This section determines the strain along [1-100] under uniaxial stress at which WMoSe2S2 (P-6m2) attains a transverse strain of −0.30 %, with a tolerance of 0.03 %. All runs use GFN1-xTB in tblite 0.8.0. The settings open to calculation are -2, -1, +1 and +2 %.

At +1 %, the calculation yields −0.15 %. The current value is too high. Since a crystal that is stretched in one direction usually shrinks across it, the setting should move accordingly. The next run uses +2 %. Its value is −0.29 %. This lies within the tolerance. The search ends here.